# Which biaxial strain in the (100) plane yields the wanted band gap for Hg4PbS5 (Imm2)

At what biaxial strain in the (100) plane does Hg4PbS5 (Imm2) have a band gap of 0.629 eV, within 0.005 eV? PBE+D3 runs in VASP 6.6.1 are used to find out. The crystal structures were relaxed beforehand with PBE. The available settings are -2, -1, 0, +1 and +2 %, and nothing in between can be run.

The first run, at 0 %, gives 0.694 eV. Above target. A second run at +1 % is needed to see the direction, and it gives 0.713 eV. That moved away from the target. On the other side, at -1 %, the value is 0.668 eV. The last two results, joined by a straight line, point to about -2.7 %. At -2 %, the closest setting, the value is 0.632 eV. This lies within the tolerance. Done in four runs.